Here the aim is to find, among 12 crystals that contain sulfur, one with a shear modulus of 11.2 GPa, within 0.8 GPa. The calculations use PET-OMat-S+D3(BJ) in UPET 0.3.1 and cover one candidate at a time.

Earlier calculations give the formation energy for every candidate. They are listed below.

| candidate | formation energy (eV/atom) |
|---|---|
| Mo4Te3Se4S (P3m1) | -0.54 |
| SbAsS3 (C2/m) | -0.26 |
| Sb2Te2S (R3m) | -0.17 |
| Cd6TeS5 (P31m) | -0.62 |
| ZrSnSe2S2 (P-3m1) | -0.94 |
| HfTiSn2S8 (C2/m) | -0.98 |
| PtSn2SeS5 (P3m1) | -0.48 |
| Cd4Te2SeS (P-42m) | -0.46 |
| HfSnSe3S (P3m1) | -0.89 |
| SeS5 (C2) | -0.08 |
| In2TeS (P3m1) | -0.40 |
| Ga2Cu2SeS3 (Pc) | -0.59 |

Earlier results for crystals that contain sulfur show that those with a higher formation energy mostly have a lower shear modulus. This guides the choice. The search begins with Ga2Cu2SeS3, which gives 33.0 GPa. This is too high. So the next candidate should have a higher formation energy. It is SeS5, with a formation energy of -0.08 eV/atom. It gives 10.4 GPa. So this crystal meets the target of 11.2 GPa. The search stops.